**Tuning the density of HfSiO4 (Cmmm) by pressure**

The task is to locate the pressure for which the density of HfSiO4 (Cmmm) equals 7.543 g/cm³, with a tolerance of 0.006 g/cm³. All runs use PBEsol in VASP. Because the runs were restricted to 0, 1.5, 3 and 4.5 GPa, intermediate settings are not considered here.

The first run, at 0 GPa, gives 7.414 g/cm³. It is known that pressure raises the density. With the current value too low, the search therefore continues at 3 GPa, where the result is 7.499 g/cm³.

A linear estimate based on the last two results gives about 4.6 GPa. At 4.5 GPa, the nearest available setting, the value is 7.540 g/cm³. With this value inside the tolerance, no further runs are needed.